This brief looks for the pressure at which BaTe (rock salt) has a density of 5.55 g/cm³, to within 0.02 g/cm³. The calculations use PBEsol and are run with Quantum ESPRESSO. For reference, the available settings are 0, 1, 2 and 3 GPa, and no others.

Starting at 0 GPa, the calculation gives 5.24 g/cm³.
So far the result is too low, and pressure raises the density. The search therefore continues with 1 GPa, and the value becomes 5.40 g/cm³.
The last two points define a straight line that meets the target at about 1.9 GPa. At 2 GPa, the closest available setting, the value is 5.54 g/cm³.
With this, the target of 5.55 g/cm³ is reached within the tolerance, and no further runs are needed.

The table below lists every run described above, in the order in which they were made.

```
pressure (GPa)  density (g/cm³)
0                          5.24
1                          5.40
2                          5.54
```